Question: at which strain along [1-100] under uniaxial stress does the mean nearest-neighbour distance of BN (P6_3/mmc) reach 1.455 Å, within 0.001 Å? Answered with rVV10 calculations in the unnamed plane-wave code. Only the settings -1.5, -0.75, 0, +0.75 and +1.5 % are open for runs.

At 0 % the calculation gives 1.452 Å.

The last result is too low, and stretching a crystal usually moves its atoms apart. The next run therefore uses +0.75 % and gives 1.455 Å.

This is within the tolerance, so the search ends.